For Zn4TeSe3 (P-43m), we need the share of Se replaced by O at which its mean nearest-neighbour distance comes to 2.26 Å within 0.02 Å. We find it with PBE runs in GPAW. Only the settings 0, 33.3, 66.7 and 100 % are available for runs.

First, at 0 %: 2.52 Å.

Starting from an extreme setting left just one direction open once the first value proved too high. Next in line is 66.7 %, which yields 2.21 Å.

Next comes 33.3 %, between 0 % and 66.7 %, where the target lies. It gives 2.26 Å.

That is close enough to the target of 2.26 Å, and the search stops here.

All runs, in the sequence in which they were carried out, are collected here.

```
share replaced (%)  mean nearest-neighbour distance (Å)
0                                                  2.52
66.7                                               2.21
33.3                                               2.26
```